Searching crystals that contain gallium for a given band gap

Which of 11 crystals that contain gallium has a band gap of 0.9 eV, within 0.1 eV? The band gap was calculated for one candidate at a time with PBEsol in Quantum ESPRESSO 7.5.

The table below lists the mean atomic mass of each candidate, which is already known.

```
candidate    structure  mean atomic mass (u)
GaIn3O6             Pm                  51.0
Al3Ga2AsP4        Imm2                  41.9
AlGa3O6            R-3                  33.2
GaAlN2              C2                  31.2
Al3Ga3P2N4          Cm                  34.0
ZnAlGa3CdO8        R3m                  38.7
Al4GaN5            R3m                  24.8
Al3Ga3As2N4       Pmm2                  41.3
Sc3GaPb          Pm-3m                  82.4
Li3GaIn            R3m                  41.1
Ga3In3As2N4       P3m1                  63.3
```

For crystals that contain gallium, earlier results indicate that the band gap is mostly smaller where the mean atomic mass is higher. The choice of candidates follows this tendency.

For Sc3GaPb, the first candidate, the calculated band gap is 0.0 eV.

The value lies below the target. Ga3In3As2N4, whose mean atomic mass is lower at 63.3 u, is therefore calculated next and gives 0.0 eV.

As the result falls short of the target, the search moves to a lower mean atomic mass. The next candidate, GaIn3O6 (51.0 u), yields 0.9 eV.

Since the value is within the tolerance, this crystal is identified as the one sought, and no further candidates need to be examined.